Calculations with SevenNet-0 in SevenNet 0.13.0 are run on one candidate at a time to find which of 8 crystals of space group P2_1 has a formation energy of -0.468 eV/atom, within 0.070 eV/atom.

The known mean atomic masses of the candidates are given in the table that follows.

| candidate | mean atomic mass (u) |
|---|---|
| NiRuSiGe | 65 |
| SiCO4 | 17 |
| CoIrSi2 | 77 |
| SiGeO4 | 27 |
| La2YAlO6 | 49 |
| SiGeN2O | 29 |
| ZrTiSe4 | 76 |
| Fe2SiGe | 53 |

The choice of candidates followed a trend seen in earlier results for crystals of space group P2_1, where a higher mean atomic mass mostly comes with a higher formation energy.

1. The search starts with SiGeO4, whose formation energy comes out at -2.246 eV/atom.
2. Being below the target, this calls for a higher mean atomic mass. The next candidate is therefore NiRuSiGe, whose mean atomic mass of 65 u leads to -0.465 eV/atom.

This crystal is the one that was looked for, and the search stopped here.